# Which of the crystals of space group P6_3mc that contain carbon has the minimum direct gap we want

The goal is to find, among 9 crystals of space group P6_3mc that contain carbon, one with a minimum direct gap of 1.082 eV to within 0.050 eV. We compute the minimum direct gap candidate by candidate, using LDA in GPAW 26.7.0. Here is the volume per atom for every candidate, taken from earlier calculations:

```
candidate  volume per atom (Å³)
SnC                      15.440
AgCSN                    20.399
ZrSiC2                   12.802
CuCSN                    15.954
AuCSN                    20.009
HfSiC2                   12.699
NbAlC2                   12.534
TaAlC2                   12.581
VAlC2                    11.248
```

So for crystals of space group P6_3mc that contain carbon, earlier results say the volume per atom and the minimum direct gap mostly rise together. A larger volume per atom tends to mean a larger minimum direct gap, and we pick on that basis.

Starting with CuCSN, we get a minimum direct gap of 2.247 eV. That is too high, so a crystal with a smaller volume per atom comes next: VAlC2, with a volume per atom of 11.248 Å³. It gives 0.805 eV. A linear estimate from the last two results suggests a volume per atom of roughly 12.152 Å³. The nearest remaining candidate is NbAlC2, with 12.534 Å³, and it gives 0.384 eV. That didn't go as expected. With NbAlC2 we landed further from the target, so clearly the volume per atom isn't all that matters. Since the result was below the target, I moved to a larger volume per atom and took SnC (15.440 Å³). This gave 1.081 eV. That matches 1.082 eV, so the search ends here after four runs.